# Setting the Fermi velocity of Ga2Pt (antifluorite) through the pressure

Here is the question. At which pressure does the Fermi velocity of Ga2Pt (antifluorite) reach 11.02 ×10⁵ m/s, within 0.03 ×10⁵ m/s? We answer it with PBEsol calculations in FLEUR. Nothing between the listed points is computed. The available settings are 0, 2, 4 and 6 GPa.

The first run is at 6 GPa. It gives 11.14 ×10⁵ m/s. With the extreme setting yielding an excessive value in the first run, the remaining candidates all lie on a single side. The subsequent calculation at 4 GPa returns 11.02 ×10⁵ m/s. That result falls inside the tolerance. The search ends here, with two runs in total.